Band gap across sheets that contain bromine: search for a target value

Goal: among 14 sheets that contain bromine, find one with a band gap of 0.392 eV within 0.080 eV. Each candidate is calculated in turn with rev-vdW-DF2 using VASP.

Each candidate's mean nearest-neighbour distance, known from earlier calculations, is shown in the table.

```
candidate                              form  mean nearest-neighbour distance (Å)
In2IBr                             2 layers                                3.126
La2GeBr2                           3 layers                                3.070
Cr2Br3Cl3                          2 layers                                2.407
GeIBr                 turned 180°, I over I                                2.899
TiMnS2Br2                      single layer                                2.476
InBr                               2 layers                                3.026
CrBr3                              2 layers                                2.502
Ag2IBr                             2 layers                                2.784
CrBrO                              2 layers                                2.140
CdNi2Br6                           2 layers                                2.567
ZrPbBr6                            3 layers                                2.692
Cu2ReBr6                           2 layers                                2.391
FeBr2      turned 180°, Br over a deeper Br                                2.602
CoSBr                          single layer                                2.286
```

Among sheets that contain bromine, earlier results show that a larger mean nearest-neighbour distance mostly goes with a larger band gap, and the choice follows this.

1. A first calculation, for In2IBr, returns 1.466 eV.
2. Since the result exceeds the target, Ag2IBr follows, with a smaller mean nearest-neighbour distance of 2.784 Å, and yields 1.153 eV.
3. Above target, so the search moves to a smaller mean nearest-neighbour distance: CrBr3 at 2.502 Å gives 1.419 eV.
4. Contrary to the rule of thumb, CrBr3 takes the result away from the target, showing that mean nearest-neighbour distance is not the whole story. Searching continues. With the value too high, CrBrO is tried next for its smaller mean nearest-neighbour distance of 2.140 Å. Result: 0.435 eV.

That matches the target of 0.392 eV, so this is the crystal the search was looking for. Total: four runs.